Matching a wanted effective hole mass within a set of crystals that contain arsenic

Among 10 crystals that contain arsenic, we look for one with an effective hole mass of 0.17 mₑ, to within 0.01 mₑ. Each candidate is calculated in turn with PBEsol, using the unnamed plane-wave code. The table below gives the band gap of the candidates, as found in earlier calculations.

| candidate | structure | band gap (eV) |
|---|---|---|
| Al4SbAs2P | Cm | 0.80 |
| AlGaInAs3 | Cm | 0.52 |
| Al5InAs3P3 | Pm | 1.22 |
| AlGa2As3 | I-4m2 | 0.83 |
| Al2InAsP2 | Imm2 | 1.26 |
| MgZnSi2Sb2As2 | C2 | 0.38 |
| Al3AsP2 | P-4m2 | 1.20 |
| Mg2Ge2As3P | C2 | 0.93 |
| Al2Ga4As5P | C222 | 1.05 |
| Al6SbAs4P | Cm | 1.36 |

For crystals that contain arsenic, earlier results suggest that where the band gap is larger, the effective hole mass is mostly larger as well. That points us toward the next candidate.

First we calculate AlGaInAs3 and obtain 0.09 mₑ.

Since the value is too low, we pick a candidate with a larger band gap. That is AlGa2As3, at 0.83 eV, which yields 0.13 mₑ.

The straight line through the two most recent results meets the target at a band gap near 1.14 eV. So Al3AsP2 is next, at 1.20 eV, and it gives 0.32 mₑ.

If we draw a straight line through the last two results, the target falls at a band gap of roughly 0.91 eV. The closest candidate left is Mg2Ge2As3P, at 0.93 eV, which yields 0.17 mₑ.

That matches the target of 0.17 mₑ, so this crystal is the one sought.